**Search over the pressure for a target lattice parameter b of ZrMoS4 (Cmmm)**

The question addressed here was at which pressure the lattice parameter b of ZrMoS4 (Cmmm) would equal 8.5286 Å to within 0.0040 Å. It was answered with r2SCAN calculations in VASP. The grid of settings comprised 0, 1, 2 and 3 GPa only.

The first run, at 0 GPa, gave 8.5833 Å. Because pressure usually shortens the lattice parameters, and the result up to that point was too high, 1 GPa was chosen next. It gave 8.5543 Å. From the last two points, a linear estimate put the target at roughly 1.9 GPa. The closest setting, 2 GPa, was used next and gave 8.5267 Å. The result met the target of 8.5286 Å within the tolerance, so no further runs were made.